The aim of this search is to find the pressure at which the elastic constant C44 of LiGa2Ir (Heusler) reaches 100 GPa, within 1 GPa. Each run is a PBEsol calculation in VASP 6.6.1. Only the settings 0, 3, 6, 9 and 12 GPa can be computed.

Starting at 0 GPa, the calculation returns 89 GPa.

Because the first run was made at an extreme setting and came out too low, every remaining choice lies on one side of it. The workflow therefore moves to 3 GPa, and this run returns 95 GPa.

A linear estimate from the last two results places the target near 5.5 GPa. The next run is therefore at 6 GPa, the closest setting available, and it gives 100 GPa.

The search is complete after three runs, because this value is within the tolerance.